**Selecting from crystals with the half-Heusler structure by minimum direct gap**

Among 9 crystals with the half-Heusler structure, one with a minimum direct gap of 0.996 eV, within 0.050 eV, is sought. Candidates are calculated one at a time with LAK in VASP 6.6.1.

Earlier calculations supply the following values of mean nearest-neighbour distance:

| candidate | mean nearest-neighbour distance (Å) |
|---|---|
| ZrAlAu | 2.749 |
| TiNiSi | 2.424 |
| HfPtSi | 2.641 |
| TiPtSn | 2.709 |
| TaRuSb | 2.695 |
| HfAlAu | 2.723 |
| LiInSi | 2.729 |
| LuNiSb | 2.731 |
| TaRuAs | 2.596 |

Among crystals with the half-Heusler structure, a larger mean nearest-neighbour distance mostly goes with lower values of minimum direct gap, according to earlier results. The search uses this. The search starts with TaRuSb: 2.225 eV. The value is too high, so ZrAlAu is tried next for its larger mean nearest-neighbour distance of 2.749 Å. It gives 0.896 eV. The last two results, joined by a straight line, suggest a mean nearest-neighbour distance of about 2.745 Å. Among the rest, LuNiSb (2.731 Å) is nearest. It gives 1.349 eV. For a target of 0.996 eV, the search rule and the results so far narrow the mean nearest-neighbour distance to between 2.731 Å and 2.749 Å. No untried candidate lies in this interval, so the search stops here. The closest result remains 0.896 eV, for ZrAlAu.